Question: at which share of Cd replaced by Hg does the lattice parameter a of Zn2Cd3Te5 (Imm2) reach 4.5013 Å, within 0.0007 Å? Answered by calculations with r2SCAN in VASP. Runs can be set up at 0, 33.3, 66.7 and 100 %. Intermediate settings are not possible.

The first calculation, at 0 %, yields 4.4961 Å.

The starting setting was the end of the available range, and its value was too low. The search can move in one direction only. Next: 66.7 %, giving 4.5061 Å.

Straight-line estimate: 35 %. Next run at the nearest available setting, 33.3 %. Result 4.5015 Å.

That meets the target 4.5013 Å within tolerance. Search stopped after three runs.